Which biaxial strain in the (0001) plane gives AlInAs2 (R3m) a mean nearest-neighbour distance of 2.5144 Å, within 0.0010 Å? Runs with PBEsol in VASP settle it. The available settings are -1.6, -0.8, 0, +0.8 and +1.6 %, and no others can be run.

A run at +0.8 % yields 2.5208 Å. The value so far is too high. Since stretching a crystal usually moves its atoms apart, the next setting is -0.8 %. It gives 2.5087 Å. A straight line through the last two runs reaches the target at about -0.05 %. The nearest available setting is 0 %, which gives 2.5147 Å. Close enough to the target. Search finished after three runs.